### Finding a band gap match among crystals of space group R3m

Search across 11 crystals of space group R3m. Target band gap: 0.44 eV ± 0.10 eV. Each candidate is run with PBE+D3 in SIESTA. Earlier calculations supply formation energy for all candidates, listed below.

| candidate | formation energy (eV/atom) |
|---|---|
| Al2PN | −0.766 |
| Mg3Al2O6 | −2.821 |
| CdI2 | −0.953 |
| SnPbP2 | 0.093 |
| KLiICl | −1.843 |
| In5As3P2 | −0.240 |
| Hg5Te4Se | −0.181 |
| Cd5Te4Se | −0.387 |
| Al2GaIn2Sb5 | −0.137 |
| MgGeN2 | −0.576 |
| CsClO3 | −0.976 |

Earlier results for crystals of space group R3m show that a higher formation energy mostly comes with a smaller band gap. This guides the choice of candidate. The first crystal calculated is CsClO3, with a band gap of 4.82 eV. The result is above target, so SnPbP2, with a higher formation energy of 0.093 eV/atom, is next. It gives 0.49 eV. This crystal meets the target within tolerance. The search stops here.